The question is which pressure gives CdO (rock salt) a density of 8.49 g/cm³, to within 0.02 g/cm³. I answered it with r2SCAN calculations in the unnamed code. Runs are only available at 0, 2, 4, 6 and 8 GPa.

Starting at 0 GPa: 8.18 g/cm³.

So far the result is too low. Because pressure raises the density, the setting moves to 2 GPa, which gives 8.29 g/cm³.

A linear estimate from the last two runs points to about 5.6 GPa, so I ran the nearest setting, 6 GPa: 8.49 g/cm³.

Close enough to 8.49 g/cm³, so that ends the search after three runs.